### Lattice parameter a of Rb5ICl4 (P4/mmm) as a function of pressure

At which pressure does the lattice parameter a of Rb5ICl4 (P4/mmm) reach 9.3687 Å, within 0.0200 Å? MACE-MPA-0 calculations in MACE are used to find out. Only 0, 0.5, 1 and 1.5 GPa can be used as settings for the runs.

The search begins at 1.5 GPa, with a result of 9.2679 Å.

The search moves to 0.5 GPa, because the value is too low and pressure usually shortens the lattice parameters. The result there is 9.5133 Å.

The last two runs, joined by a straight line, point to about 1.09 GPa. At 1 GPa, the nearest setting available, the result is 9.3786 Å.

This meets the target within the tolerance, which ends the search.